I look among 11 crystals of space group Cm that contain selenium for one with a formation energy of -0.570 eV/atom, to within 0.020 eV/atom. Each candidate is calculated in turn with PET-MAD-S 1.6 in UPET 0.3.1. The candidates with their known mean atomic mass:

| candidate | mean atomic mass (u) |
|---|---|
| Mg3Cd4Te6Se | 97.65 |
| Zn3HgTe3Se | 107.31 |
| Zn3Hg2PbSe6 | 106.53 |
| Mg5Cd5Se8S2 | 68.97 |
| LuScTa2Se8 | 101.13 |
| Mg3ZnCd2Hg2Se8 | 87.25 |
| Cd3TeSeS | 95.98 |
| Mg2Cd2TeSe3 | 79.74 |
| Li2HgSiTeSe3 | 75.88 |
| MgZnHg6Se2S6 | 102.72 |
| ZnCd4Hg3Se8 | 109.28 |

Earlier results for crystals of space group Cm that contain selenium show that those with a higher mean atomic mass mostly have a higher formation energy. I use this to choose the next candidate.

For LuScTa2Se8, the first candidate, the formation energy is -1.083 eV/atom.

Too low, so next a crystal with a higher mean atomic mass: ZnCd4Hg3Se8, at 109.28 u. It gives -0.581 eV/atom.

That is the one. I stop here.